A value of the pressure is looked for at which the lattice parameter c of BaCaHf2O6 (I-42m) lies within 0.003 Å of 8.350 Å. The calculations are done in SIESTA with PW91. Runs are restricted to a fixed set of settings, namely 0, 1.5, 3 and 4.5 GPa.

The search is started at 0 GPa, where 8.367 Å is obtained. The result obtained so far is too high. This can be corrected by using the fact that pressure usually shortens the lattice parameters. On that basis 1.5 GPa is chosen, giving 8.350 Å. The difference from the target, 8.350 Å, is now within the tolerance, so the search can be ended.